## Target maximum zone-centre phonon frequency without LO shift in crystals of space group Fm-3m

Using PBEsol in the unnamed plane-wave code, the maximum zone-centre phonon frequency without LO shift is calculated for candidates from 12 crystals of space group Fm-3m in turn until one lies within 20.0 cm⁻¹ of 117.6 cm⁻¹.

Earlier calculations provide the mean nearest-neighbour distance of all candidates. They are collected in the table below.

| candidate | mean nearest-neighbour distance (Å) |
|---|---|
| Rb2OsBr6 | 2.74 |
| CeTl3F6 | 2.50 |
| Ca2TaAlO6 | 2.05 |
| YSn3 | 3.26 |
| AlCu3 | 2.50 |
| Y6Al2C | 2.59 |
| Y6Al2O | 2.56 |
| AgPt7 | 2.78 |
| BaCaTi2O6 | 2.12 |
| AlIr7 | 2.70 |
| Ba2TaAlO6 | 2.14 |
| Al7Pt | 2.79 |

The candidates are crystals of space group Fm-3m. For such crystals of space group Fm-3m, earlier results link a larger mean nearest-neighbour distance with a lower maximum zone-centre phonon frequency without LO shift in most cases. The choice relies on this link.

Starting with BaCaTi2O6, the result is 810.9 cm⁻¹.

Since the value is above the target, a crystal with a larger mean nearest-neighbour distance is chosen next. This is YSn3 (3.26 Å), which gives 107.7 cm⁻¹.

This is within the tolerance. The search ends after two runs with this crystal.